# Which pressure gives Ag2SnPbO4 (P-6m2) the wanted change in volume per atom

The goal is to find the pressure at which the change in volume per atom of Ag2SnPbO4 (P-6m2) comes to -5.6 %, give or take 0.3 %. The tool for this is r2SCAN, run in VASP. The calculations could be run only at 3, 6, 9 and 12 GPa.

The first run, at 3 GPa, gives -3.0 %. Starting at one end of the range gave a value above the target. The search can now only go in one direction. It continues with 9 GPa. The result there is -7.6 %.

Drawing a straight line through the last two results points to about 6.4 GPa. The closest setting we can use is 6 GPa. It gives -5.5 %. It lies within the tolerance of the target. No further run is needed.